The aim here is to find the thickness of a film with (11-20) faces at which Zn2Cd2TeS3 (P3m1) has a mean nearest-neighbour distance of 2.393 Å, within 0.003 Å, using PBEsol calculations in the unnamed code. Only the settings 4, 6.1, 8.1 and 10.1 Å are available for runs in this workflow.

A first calculation at 8.1 Å returns 2.379 Å. Since the value is too low and one run gives no sense of direction, 6.1 Å is tried next. The result is 2.376 Å. The last step went the wrong way, so the next run is at 10.1 Å, on the other side. It gives 2.393 Å. This meets the target of 2.393 Å within the tolerance, which concludes the search.